### Finding the share of Si replaced by Ge at which Si (Ia-3) reaches a set density

I want the share of Si replaced by Ge that brings the density of Si (Ia-3) to 3.82 g/cm³, within 0.20 g/cm³, and I find it through PET-OMAD-S calculations in UPET 0.3.1. Only the following settings can be used for a run: 0, 37.5, 50, 87.5 and 100 %.

The run at 0 % comes first and gives 2.60 g/cm³. Run one was made at the extreme setting and fell short of the target. With the remaining settings all on one side, 50 % came next. Its result was 4.34 g/cm³. Drawing a straight line through the last two points, I expect the target at about 35 %. The run at 37.5 %, the nearest setting, gives 3.93 g/cm³. With that, the target is met and no further runs are needed.

I collect all of the runs in the following table, in the order in which they were made.

| share replaced (%) | density (g/cm³) |
|---|---|
| 0 | 2.60 |
| 50 | 4.34 |
| 37.5 | 3.93 |